On the density of crystals that contain nitrogen and the search for a target value

The aim is to find, among 11 crystals that contain nitrogen, a crystal whose density equals 4.028 g/cm³ to within 0.300 g/cm³. Candidates are evaluated successively by PBEsol calculations with the unnamed code. Known values of mean atomic mass for the candidates are given below.

| candidate | structure | mean atomic mass (u) |
|---|---|---|
| Ti4AlN3 | P6_3/mmc | 33 |
| Co2N | Pnnm | 44 |
| ScTaN | P-3m1 | 80 |
| Ga3InN4 | Pm | 48 |
| Sr3BiN | Pm-3m | 97 |
| Ta5N6 | P6_3/mcm | 90 |
| Ni3N | P6_322 | 48 |
| SbS2NF6 | C2/m | 31 |
| ScAl2N3 | Cm | 23 |
| LaN | rock salt | 76 |
| GaAl3N4 | Pm | 26 |

Among crystals that contain nitrogen, previous calculations indicate that a higher mean atomic mass generally accompanies a higher density, and the selection is made accordingly. For the first candidate, Ta5N6, the calculation yields 13.733 g/cm³. The value lies above the target. The next candidate, ScAl2N3, has a lower mean atomic mass of 23 u and gives 3.357 g/cm³. Drawing a straight line through the last two points, the target corresponds to a mean atomic mass near 27 u. Of those left, GaAl3N4 is closest at 26 u, and its result is 4.013 g/cm³. This identifies the crystal sought, and no further candidates need to be examined.